For TiTa2Nb2Ru5 (P4/mmm), we want the biaxial strain in the (001) plane at which its volume per atom equals 15.49 Å³ within 0.02 Å³. Runs with PBE in VASP settle this. Only the settings -1.5, 0, +1.5 and +3 % were available for the calculations.

The search begins at +3 %, with a result of 15.96 Å³. The value so far is too high. Since stretching a crystal usually gives it more volume, the next setting should lie on the side that corrects this, so we try +1.5 %, which gives 15.91 Å³. The direction was right, the step too small. At 0 %, further on, the result is 15.73 Å³. From the last two runs, a linear estimate gives about -2.0 %. We take the nearest available setting, -1.5 %, and obtain 15.50 Å³. Since the result now agrees with the target within the tolerance, no further runs are needed.